A worked example: setting the band gap of MoTe2 (P6_3/mmc) through the number of layers

Here the aim is to adjust the number of layers until the band gap of MoTe2 (P6_3/mmc) comes within 0.01 eV of 1.54 eV. Each run is a calculation with GLLB-SC in GPAW. It should be mentioned that the crystal structures were taken from an earlier relaxation with r2SCAN+rVV10. The available settings are limited to 1, 2, 3 and 4 layers, and the answer must be sought among these.

Our starting point is 2 layers, which gives 1.48 eV.

The value is below the target, but one run alone does not show which way to move. A second run at 3 layers yields 1.43 eV.

The change went the wrong way. A run on the other side, at 1 layer, yields 1.54 eV.

This lies within the tolerance, and we stop the search at this point.